Which pressure gives Sb (bcc) a volume per atom of 25.49 Å³, within 0.06 Å³? We answer this with HSEsol calculations in VASP 6.6.1. Here the calculation accepts only a few settings, namely 0, 1, 2 and 4 GPa.

A first calculation at 2 GPa gives 24.84 Å³.

So far the result is too low. We know that pressure lowers the volume per atom. This points us to 1 GPa, and the run there gives 25.13 Å³.

If we draw a straight line through the last two results, it hits the target near -0.2 GPa. At 0 GPa, the nearest setting, we obtain 25.45 Å³.

That value lies close enough to the target, 25.49 Å³, and we stop after three runs.